## Finding the pressure at which CaSc2NbO6 (R32) reaches a target lattice parameter a

The aim is to find the pressure at which CaSc2NbO6 (R32) has a lattice parameter a of 5.649 Å, to within 0.004 Å. I use PBE in VASP. I can run calculations only at the following settings: 0, 3, 6 and 9 GPa.

My first run is at 3 GPa. It gives 5.616 Å.

The value so far is too low. Since pressure usually shortens the lattice parameters, I moved to 0 GPa, which gives 5.647 Å. It matches the target of 5.649 Å within the tolerance. Search complete.